## Which of the crystals of space group Fm-3m that contain oxygen has the wanted lattice parameter a

There are 12 crystals of space group Fm-3m that contain oxygen to choose from. We want one whose lattice parameter a is 8.3020 Å, within 0.0200 Å, and we calculate one candidate at a time with PET-OMat-S in UPET 0.3.1. The table below gives the mean atomic mass of each candidate, which is known in advance.

| candidate | mean atomic mass (u) |
|---|---|
| Ba2TaRuO6 | 65.3 |
| Ba2LiOsO6 | 56.8 |
| BaCaHf2O6 | 63.0 |
| KBaV2O6 | 37.4 |
| Sr2ZnMoO6 | 43.3 |
| Sr2FeSO6 | 35.9 |
| Ba2LaNbO6 | 60.2 |
| Sr2CoWO6 | 51.4 |
| Ba2CoWO6 | 61.3 |
| Ba2VSbO6 | 54.3 |
| Ba2FeMoO6 | 52.2 |
| Ca2CoWO6 | 41.9 |

For crystals of space group Fm-3m that contain oxygen, earlier results suggest a pattern. Where the mean atomic mass is higher, the lattice parameter a is mostly larger as well. We let this guide the search.

The search opens with Ba2CoWO6, whose lattice parameter a turns out to be 8.2306 Å. We are below the target, so the next crystal should have a higher mean atomic mass. BaCaHf2O6 fits, with 63.0 u, and gives 8.3052 Å. That is close enough to 8.3020 Å, and the search ends with this crystal.